## A search over the biaxial strain in the (001) plane for a desired maximum zone-centre phonon frequency without LO shift in HfN (rock salt)

This section seeks the biaxial strain in the (001) plane for which HfN (rock salt) attains a maximum zone-centre phonon frequency without LO shift of 502.50 cm⁻¹, allowing a deviation of 3.00 cm⁻¹. The maximum zone-centre phonon frequency without LO shift is calculated with PBE using the unnamed plane-wave code. Runs were possible at -2.4, -1.6, -0.8 and 0 % only, and the discussion below is confined to these settings.

A first run is made at 0 %, yielding 479.28 cm⁻¹.

An extreme setting was chosen for the first run, and the result falls short of the target. Consequently the search is confined to one side of the range. The next run, at −0.8 %, returns 501.79 cm⁻¹. The deviation from the target is within the tolerance. The search is accordingly complete after two runs.